Which of 11 crystals that contain gallium has an elastic constant C12 of 40.29 GPa, within 5.00 GPa? The elastic constant C12 is calculated with SevenNet-l3i5 in SevenNet 0.13.0, one candidate at a time. For each candidate, the formation energy is known from earlier work. The table collects these results.

| candidate | formation energy (eV/atom) |
|---|---|
| Ga2CO (P-6m2) | -0.4050 |
| AlGa6Sb7 (R3) | -0.1358 |
| AlGaInAs3 (P3m1) | -0.3396 |
| Mn3Ga (Pm-3n) | -0.1439 |
| Mg3AlGaO6 (R3m) | -2.4639 |
| AlGaIn2Sb4 (P-4m2) | -0.1316 |
| AlGaIn2Se6 (R3) | -0.4997 |
| Al3Ga2Sb2P3 (R3m) | -0.3308 |
| ScGa2InS6 (P-3m1) | -0.7997 |
| Ga2AsP (I-42d) | -0.3878 |
| GaIrO4 (I4_1md) | -1.1440 |

Earlier results for crystals that contain gallium show that those with a higher formation energy mostly have a lower elastic constant C12. This guides the choice of candidate. First comes Ga2AsP. Its result is 50.42 GPa. The value exceeds the target. A higher formation energy is called for. Al3Ga2Sb2P3 has -0.3308 eV/atom and gives 42.40 GPa. This is the crystal that was looked for. The search took two runs.